The band gap of SnC (zinc blende) depends on the biaxial strain in the (001) plane. We look for the biaxial strain in the (001) plane at which it equals 0.861 eV, within 0.050 eV. All runs use GLLB-SC in GPAW 26.7.0. The geometries used here come from an earlier relaxation with PBEsol. The allowed settings are -1.5, 0, +1.5 and +3 %, and no others.

We begin at 0 %. The result is 1.235 eV.
That is too high. A single point does not show the trend. A run at +3 % gives 0.727 eV.
The results at 0 % and +3 % bracket the target. The next run is at +1.5 %, between the two. This gives 0.975 eV.
The results for +1.5 % and +3 % lie on either side of 0.861 eV. These two settings are neighbours. Neither is within the tolerance. We therefore keep +1.5 %, whose result is 0.975 eV. The target would be reached at about +2.2 % on a straight line between them.